**A target minimum direct gap among crystals that contain oxygen**

Which of 10 crystals that contain oxygen has a minimum direct gap of 5.71 eV, within 0.20 eV? To answer this, candidates are calculated one after another with WC in Quantum ESPRESSO. Before these calculations, the structures were relaxed with a different method, HSE06.

Below, the table lists the mean atomic mass of each candidate, which is already known.

```
candidate	structure	mean atomic mass (u)
LaBiTeO2	I4mm	101.5
In2O3	R-3c	55.5
SrSc2HfO6	P4/mmm	45.2
Ba2TaAsO6	Fm-3m	62.7
Ba2TaAlO6	Fm-3m	57.9
SrSc2ZrO6	P4/mmm	36.5
SiO2	C222_1	20.0
ZrTiZn2O6	R3	36.6
MgSiO3	Cmcm	20.1
SiGeO4	I-4	27.5
```

Earlier results for crystals that contain oxygen show that those with a higher mean atomic mass mostly have a smaller minimum direct gap. This was used to guide the choice of the next candidate.

For the first candidate, SiGeO4, the result is 4.93 eV.

Since the value is too low, the next candidate is SiO2, with a lower mean atomic mass of 20.0 u. Its result is 5.77 eV.

The search stopped here, since this crystal gives the required value within the tolerance.